At which strain along [11-20] under uniaxial stress does the band gap of WMoS4 (P-6m2) reach 0.86 eV, within 0.01 eV? I answer this with r2SCAN calculations in Quantum ESPRESSO. Before these calculations, I relaxed the crystal structures with rev-vdW-DF2. Runs are possible at 0, +1, +2 and +3 %, and at no settings outside this list.

Starting at 0 %, I get 1.03 eV. Because the first run, at the end of the range, gave a value that was too high, I could only move in one direction. I chose +1 % and obtained 1.02 eV. That moved toward the target without reaching it. I continue in the same direction to +2 % and get 0.94 eV. The straight line through the last two results crosses the target at about +3.0 %. At the nearest setting, +3 %, I get 0.86 eV. The search is complete after four runs, as the result falls within the tolerance.